Among 12 films that contain gallium, one with an ionisation energy of 5.14 eV within 0.04 eV is sought. The calculations use HSE06@PBE in GPAW, one candidate at a time. Relaxation of the structures had been done with r2SCAN before this step. Listed here is band gap for the candidates, as found in earlier calculations.

```
candidate          crystal structure    film  band gap (eV)
Al2GaInSb2P2(010)                 Cm   8.3 Å          1.483
Ga5As2P3(100)                     C2  13.1 Å          1.615
AlGa4As5(11-20)                  R3m   4.0 Å          2.324
Al2GaAsP2(11-20)                P3m1   5.9 Å          1.127
Ga2InP3(10-10)                P6_3mc   6.8 Å          1.976
Al3Ga2P5(010)                     Cm   7.7 Å          2.130
AlGa4P5(100)                    Imm2   7.8 Å          2.011
AlGaBAs3(11-20)                 P3m1   3.8 Å          2.353
GaIn2P3(010)                    Imm2   6.1 Å          1.258
Ga6SbAs5(10-10)                 P31m   6.1 Å          1.290
AlGa3P2N2(010)                    Cm   7.0 Å          2.623
GaB2N3(100)                     Imm2   4.1 Å          2.281
```

Guiding the choice is a rule from earlier results for films that contain gallium: a larger band gap mostly comes with a higher ionisation energy.

Starting with AlGa3P2N2(010), the calculation gives 6.08 eV.

Since the result is above the target, Al2GaInSb2P2(010) is chosen next for its smaller band gap of 1.483 eV. Its result is 4.98 eV.

Next, Ga5As2P3(100) is chosen, since its band gap of 1.615 eV lies nearest to the 1.649 eV given by a straight line through the last two results. It gives 5.15 eV.

The search is complete after three runs, since this crystal meets the target.